### Searching over the share of Ge replaced by Sn for a target mean nearest-neighbour distance in Ni2Pd4Ge3 (Amm2)

Our question concerns Ni2Pd4Ge3 (Amm2): for which share of Ge replaced by Sn is its mean nearest-neighbour distance equal to 2.601 Å, within a tolerance of 0.009 Å? We answer it by calculation, using VASP with PBEsol. The calculations can be carried out only at the following settings: 0, 33.3, 66.7 and 100 %.

We begin at 0 % and obtain 2.424 Å. With the first run at an end of the range and its result too low, the remaining candidates lie on one side. 33.3 % is run next and gives 2.461 Å. The last step went in the right direction but not far enough, so we go further, to 66.7 %. This gives 2.462 Å. The direction was correct, but the target has not yet been reached. Continuing to 100 %, we obtain 2.597 Å. Since this value is close enough to the target of 2.601 Å, the search is complete. It took four runs.